To locate the biaxial strain in the (0001) plane that brings the in-plane stress of ScGa2InO6 (R3) to −2.891 GPa (tolerance 0.500 GPa), we carried out a series of PBE calculations with SIESTA 5.4.2. Calculations are available only at the following settings: -1.5, -0.75, +0.75 and +1.5 %.

The search started at −1.5 % with a result of −5.525 GPa. Because more stretching needs more tensile stress, a value that is too low indicates on which side the target lies. The next run was therefore made at +0.75 % and yielded 2.519 GPa. A straight line through the last two runs reaches the target at about −0.76 %. The nearest available setting, −0.75 %, gives −2.707 GPa. With the target of −2.891 GPa reproduced within the tolerance, the search is complete.